For ZrTiO4 (I-4m2), the biaxial strain in the (001) plane is varied until the density reaches 4.418 g/cm³ within 0.005 g/cm³. All runs use PET-OMAD-S in UPET. The set of permitted settings is limited to -1.6, -0.8, 0, +0.8 and +1.6 %.

The search starts at -0.8 %, where the result is 4.443 g/cm³.

The result is too high, and because stretching a crystal usually lowers its density, the search moves to +0.8 %. This run gives 4.392 g/cm³.

The linear estimate from the last two runs is about -0.02 %. The run at 0 %, the closest available setting, gives 4.418 g/cm³.

With this result inside the tolerance, the workflow finishes after three runs.

The following table records every run in the sequence in which it was carried out.

| strain (%) | density (g/cm³) |
|---|---|
| -0.8 | 4.443 |
| 0.8 | 4.392 |
| 0 | 4.418 |